Finding the share of Al replaced by Co at which Al (fcc) reaches a chosen volume per atom

Calculations with LDA in VASP are used to find out which share of Al replaced by Co brings the volume per atom of Al (fcc) to 10.333 Å³, to within 0.100 Å³. Calculations can only be carried out at the following settings: 0, 25, 50, 75 and 100 %.

The first run, at 50 %, gives 10.960 Å³. This is higher than the target. To see which direction helps, a second run is made at 25 %, with a result of 12.993 Å³. Because the last step was in the wrong direction, 75 %, on the opposite side, is tried next. It gives 10.382 Å³. This is within the tolerance of the target, so the search ends here.